Finding the wanted density of states near the Fermi level among crystals of space group P-6m2

I search 11 crystals of space group P-6m2 for a density of states near the Fermi level of 0.267 states/eV per atom, within 0.020 states/eV per atom. Each candidate gets its own PBE+rVV10L calculation in VASP 6.6.1. For the structures, I rely on relaxations done with PBE+D3(BJ) before the present calculations.

Here is the known mean atomic mass of every candidate.

| candidate | mean atomic mass (u) |
|---|---|
| TaVSe4 | 91.30 |
| ZnSiN2 | 30.37 |
| VSbAs2I2 | 96.06 |
| NbSbAs2I2 | 103.05 |
| NbWO4 | 56.79 |
| NaGaS2 | 39.21 |
| TaSbAs2I2 | 117.73 |
| TaMoTe2S2 | 99.37 |
| WPBr | 98.24 |
| NbMoSe4 | 84.12 |
| GaAuS2 | 82.70 |

For crystals of space group P-6m2, earlier results show the mean atomic mass and the density of states near the Fermi level mostly rising together. I use this to pick the next candidate.

I start with WPBr, which gives 0.824 states/eV per atom. The value is too high. Next is ZnSiN2, with a lower mean atomic mass of 30.37 u, and it gives 0.274 states/eV per atom. It falls within the tolerance, so this crystal is the one, found after two runs.